We want the biaxial strain in the (110) plane at which La4Rh3 (I-43d) has a density of 7.880 g/cm³, give or take 0.005 g/cm³. I used r2SCAN in VASP to find it. I can only run it at 0, +0.5, +1 and +1.5 %.

Starting at 0 %, I got 7.912 g/cm³. The current value is too high. The relevant fact here is that stretching a crystal usually lowers its density. Following it, the next setting is +1 %. That run gives 7.845 g/cm³. A straight line through the last two runs reaches the target at about +0.48 %. The nearest available setting is +0.5 %, which gives 7.879 g/cm³. That is within the tolerance, so the search stops here.